The task is to find, among 10 crystals of four elements, a crystal whose mean nearest-neighbour distance is 1.6651 Å to within 0.0200 Å. Each candidate is calculated in turn with CHGNet 0.3.0, using the chgnet package. We can use the mean atomic mass, which is already known for all candidates, and which the table below lists.

| candidate | mean atomic mass (u) |
|---|---|
| AlGa4As4P (Cm) | 63.7 |
| Al4GaAs2P3 (Imm2) | 42.0 |
| HfTi2WO8 (Cmmm) | 48.8 |
| TaW2Si4Ge2 (Cm) | 89.6 |
| ZrHfTiO6 (P3m1) | 46.0 |
| Sr3Zr2HfO9 (P4/mmm) | 51.2 |
| Rb2TaNbO6 (Pmm2) | 54.1 |
| KNiP3O9 (R3) | 23.9 |
| MnCoSn2O6 (R3) | 44.7 |
| Ti4CrMoN6 (C2/m) | 35.3 |

Earlier results for crystals of four elements show that those with a higher mean atomic mass mostly have a larger mean nearest-neighbour distance, and we use this to guide the choice of candidates.

1. The calculation for AlGa4As4P, our first candidate, yields 2.4339 Å.
2. The result lies above the target. Following the rule of thumb, we pick a crystal whose mean atomic mass is lower, namely KNiP3O9 (23.9 u), and obtain 1.6584 Å.

The calculation for KNiP3O9 gives 1.6584 Å, within the tolerance, so we stop here after two runs.